Calculations with PBEsol in VASP determine at which biaxial strain in the (010) plane the volume per atom of SrRuO3 (Imma) reaches 12.12 Å³ within 0.03 Å³. The accessible settings are limited to -2, -1, 0, +1 and +2 %.

The first run, at 0 %, gives 11.95 Å³. As stretching a crystal usually gives it more volume and the result so far is too low, the search moves to +2 %, giving 12.26 Å³. From a straight line through the last two results, the target lies at about +1.1 %. We run at +1 %, the nearest setting available, and obtain 12.10 Å³. The target of 12.12 Å³ is thus met within tolerance, after three runs.